### Search over shear strain between [100] and [010] for a target mean nearest-neighbour distance in Co2CuAg3 (P2/m)

The target is a mean nearest-neighbour distance of 2.633 Å for Co2CuAg3 (P2/m), within 0.001 Å. To find the shear strain between [100] and [010] that gives it, runs with EAM in LAMMPS 22 Jul 2025 were made. For this search, the permitted settings are 0, +0.75, +1.5 and +2.25 % and no others.

At +1.5 %, the first run gives 2.630 Å. Too low so far. A single run cannot show the direction, so the next run is at +0.75 %, which gives 2.633 Å. This lies within the tolerance, and the search ends here.